**Finding a target minimum direct gap among crystals of space group C2/m**

Here is how I searched the 13 crystals of space group C2/m for one with a minimum direct gap of 4.8 eV, to within 0.1 eV. Each minimum direct gap was calculated separately with r2SCAN in the unnamed plane-wave code.

The following table gives the formation energy of all the candidates, as found in earlier calculations.

| candidate | formation energy (eV/atom) |
|---|---|
| KZr2BiO6 | -2.680 |
| Mg2CdHg3O6 | -1.404 |
| SrCaCd4Sb4 | -0.618 |
| GaInAg2O4 | -1.305 |
| AlIn2Cu3O6 | -1.617 |
| InCu7O4 | -0.494 |
| LuScGa6N8 | -0.587 |
| GeSnTe2 | -0.112 |
| SrCaCd4As4 | -0.767 |
| SrCaCd4P4 | -0.732 |
| Pb7Se2S5 | -0.684 |
| ZnCd3O4 | -1.286 |
| Ca2HfSnO6 | -3.057 |

The choice was guided by earlier results for crystals of space group C2/m, where those with a higher formation energy mostly have a smaller minimum direct gap. To begin with I took AlIn2Cu3O6, which gave 1.1 eV. Being too low, the result pointed to a crystal with a lower formation energy. That was Ca2HfSnO6, at -3.057 eV/atom, with a result of 4.8 eV. That makes this crystal the one being looked for, and the search stops here.